Finding the biaxial strain in the (0001) plane that gives MoSnSe4 (P-6m2) a chosen volume per atom

What biaxial strain in the (0001) plane gives MoSnSe4 (P-6m2) a volume per atom of 23.311 Å³, within 0.020 Å³? rev-vdW-DF2 calculations in Quantum ESPRESSO provide the answer. Calculations are available only at 0, +0.75, +1.5 and +2.25 %.

At 0 %, the first run gives 23.063 Å³. The value so far is too low. Since stretching a crystal usually gives it more volume, the next setting is +1.5 %, which gives 23.301 Å³. That lies close enough to the target of 23.311 Å³, and the search stops here.